Wanted is the share of In replaced by Al at which the linear thermal expansion coefficient at 300 K of InAs (zinc blende) comes to 3.9 ×10⁻⁶/K, give or take 0.1 ×10⁻⁶/K. The answer comes from calculations with PBEsol in Quantum ESPRESSO 7.5. The available settings are limited to 0, 25, 50, 75 and 100 %.

At 25 %, the first calculation gives 4.8 ×10⁻⁶/K. This is too high. One run does not show which way to go, so a second run follows at 75 %. It gives 4.3 ×10⁻⁶/K. The result is still short of the target, though it moved the right way. The next run, at 100 %, gives 3.9 ×10⁻⁶/K. This lies within the tolerance. The search ends after three runs.